My aim was a crystal with an electron affinity of 4.439 eV, within 0.030 eV, chosen from 12 films that contain antimony. I calculated each candidate's electron affinity in turn with r2SCAN+D3(BJ) in VASP 6.6.1. The atomic positions and cells had been relaxed with PBE before I ran these calculations. Here is the band gap of each candidate, as found in earlier calculations.

```
candidate,crystal structure,film,band gap (eV)
AlBSbAs(11-20),R3m,3.9 Å,1.54
Al4SbAsP2(11-20),R3m,8.1 Å,1.17
Ga3SbAsP(010),Cm,6.2 Å,0.49
In2SbAs(110),–,"9 Å, Sb at the surface",0.85
AlInSbP(11-20),P3m1,6.4 Å,0.52
AlGa4Sb5(11-20),R3m,6.6 Å,0.29
BiSb3Te5Se(010),Cm,6.4 Å,0.29
BaCdSbF(100),P4/nmm,4.6 Å,0.98
In3SbP2(100),I-4m2,6.6 Å,0.44
Bi2Sb2Te3Se3(010),Cm,8.4 Å,1.32
CuSbS2(100),Pnma,9.2 Å,0.44
InSb(110),–,"9 Å, Sb at the surface",0.95
```

Earlier results for films that contain antimony show that those with a larger band gap mostly have a smaller electron affinity, and I used this to guide my choice.

I began with BaCdSbF(100) and got 2.868 eV. Since the value is too low, I chose AlGa4Sb5(11-20), with a band gap of 0.29 eV, which is smaller. The result is 4.575 eV. The value is too high, so the next candidate has a larger band gap: In3SbP2(100), at 0.44 eV, giving 4.457 eV. That value is what I was looking for, so the search ends with this crystal.